### Screening crystals of two elements for a specified volume per atom

A crystal with a volume per atom of 28.89 Å³, within 0.60 Å³, was sought among 13 crystals of two elements. The volume per atom was calculated for one candidate after another with PBE in VASP 6.6.1. The following table lists the mean atomic mass of each candidate, as already known:

```
candidate,mean atomic mass (u)
In3As2 (R-3c),98.9
As3P (P6_3/mmc),63.9
Bi6O (P-31m),181.4
Si3Sb2 (P-3m1),65.6
Si5S (Pmma),28.7
IrO (zinc blende),104.1
Zn3F (P4/mmm),53.8
Cd2Sn (R-3m),114.5
K2Cd (Pnnm),63.5
CdO5 (F-43m),32.1
SbC2 (fluorite),48.6
ScAs6 (Cmmm),70.6
BP (P4_132),20.9
```

Earlier results for crystals of two elements show that those with a higher mean atomic mass mostly have a larger volume per atom, and this was used to guide the choice of candidates.

The search was started with Si3Sb2, which gave 23.47 Å³. Too low a result was obtained, and the next candidate, In3As2, was picked for its higher mean atomic mass of 98.9 u. Its result is 28.97 Å³. The tolerance is met, so this is the crystal that was being looked for.